Locating a target mean nearest-neighbour distance among crystals of space group P3m1

The search concerns 12 crystals of space group P3m1, of which one with a mean nearest-neighbour distance of 2.51 Å (within 0.02 Å) is wanted. Each mean nearest-neighbour distance is calculated separately with PBE+D3 in CP2K. The mean atomic mass of each candidate is already known and is listed below.

| candidate | mean atomic mass (u) |
|---|---|
| BiSbTe2 | 146.5 |
| AlTlAsP | 84.3 |
| Cd3Te2Se | 111.9 |
| GaBAs2 | 57.6 |
| AlGaInN3 | 42.3 |
| Ge2SnPb | 117.8 |
| Na2Li2SeS3 | 29.4 |
| Sn3SeS5 | 66.2 |
| InBAs2 | 68.9 |
| AlBAs2 | 46.9 |
| ZnGeAsP | 61.0 |
| Zn3SeS2 | 56.5 |

It is known from earlier results for crystals of space group P3m1 that the mean nearest-neighbour distance is mostly larger when the mean atomic mass is higher. The search is directed accordingly.

The first candidate is InBAs2, for which a mean nearest-neighbour distance of 2.29 Å is obtained. Too low a value is obtained, so the search moves to a higher mean atomic mass. For AlTlAsP, with 84.3 u, the result is 2.51 Å. A value of 2.51 Å is obtained for AlTlAsP, which meets the target. In total, two runs were made.